The task was to find the biaxial strain in the (001) plane at which the density of V2WO6 (P4_2/mnm) reached 6.70 g/cm³, within 0.01 g/cm³. This was answered with calculations using r2SCAN in the unnamed plane-wave code. Only the settings -2.4, -1.6, -0.8 and 0 % were accessible to the calculations.

At -0.8 %, the first calculation gave 6.75 g/cm³. The result was too high, and it is known that stretching a crystal usually lowers its density. The search therefore moved to 0 %, which gave 6.70 g/cm³. With this result inside the tolerance, the search was complete after two runs.